**Selecting from crystals that contain tin by maximum zone-centre phonon frequency without LO shift**

This search covers 15 crystals that contain tin. It seeks a maximum zone-centre phonon frequency without LO shift of 460.2 cm⁻¹ (tolerance 9.0 cm⁻¹) and calculates it with GFN1-xTB in tblite for one candidate at a time. The mean nearest-neighbour distance of each candidate, known from earlier calculations:

```
candidate          mean nearest-neighbour distance (Å)
Si3Ge2Sn5 (R3m)                                 2.5296
GeSnC12 (R3m)                                   1.6067
Si2Ge3Sn (Cc)                                   2.4694
Ge5Sn4Pb (R3m)                                  2.5959
Si5Sn2Pb (Cm)                                   2.4975
Si2GeSn (P-4m2)                                 2.4965
Si5Sn (P31m)                                    2.4248
Ge3Sn (P2/m)                                    2.4969
Si5Sn (P2/m)                                    2.4275
SiGe2Sn3 (P3m1)                                 2.6236
Si5Ge6Sn (C2)                                   2.4658
Ge7Sn8C (F-43m)                                 2.4856
Sn7C (P-43m)                                    2.4293
Si3Ge4Sn2C (Imm2)                               2.3669
SiGe4Sn3 (P3m1)                                 2.5241
```

Earlier results for crystals that contain tin show that those with a larger mean nearest-neighbour distance mostly have a lower maximum zone-centre phonon frequency without LO shift. This guides the choice here.

Calculated first, Ge7Sn8C has a maximum zone-centre phonon frequency without LO shift of 449.2 cm⁻¹. That is too low, so a crystal with a smaller mean nearest-neighbour distance is next: Si2Ge3Sn, at 2.4694 Å. It gives 349.9 cm⁻¹. This runs against the rule of thumb: Si2Ge3Sn lands further from the target. Mean nearest-neighbour distance is not the only factor. To bring the value up, Si3Ge4Sn2C follows, whose mean nearest-neighbour distance of 2.3669 Å is smaller. Result: 460.9 cm⁻¹. With this result the search is complete: this crystal meets 460.2 cm⁻¹.